# Screening of crystals of space group F-43m that contain oxygen by static permittivity

We search 11 crystals of space group F-43m that contain oxygen for a static permittivity of 3.7, within 0.3, calculating one candidate at a time with PBEsol in the unnamed code. The following table gives each candidate with its band gap, taken from earlier calculations.

```
candidate  band gap (eV)
HfSiO4              4.90
TiSiO4              4.14
Mg4SiGeO8           3.87
HfGeO4              4.62
Mg4HfSiO8           4.26
MgZnIn4O8           1.57
Zn4SiSnO8           1.34
HfSnO4              3.82
Mg4SiSnO8           3.12
Mg4TiSiO8           4.69
HfTiO4              4.07
```

For crystals of space group F-43m that contain oxygen, earlier results indicate that the static permittivity is mostly lower where the band gap is larger. The choice of candidates follows this.

The first candidate is Mg4SiGeO8, with a static permittivity of 8.3. Above the target, the search moves to a larger band gap and takes Mg4TiSiO8 (4.69 eV). This gives 9.1. Mg4TiSiO8 does not follow the expected trend: its result moved away from the target. Other factors besides the band gap matter, and further candidates are calculated. Being above the target, this calls for a larger band gap. HfSiO4, at 4.90 eV, gives 3.9. This crystal meets the target of 3.7 within the tolerance, and the search stops.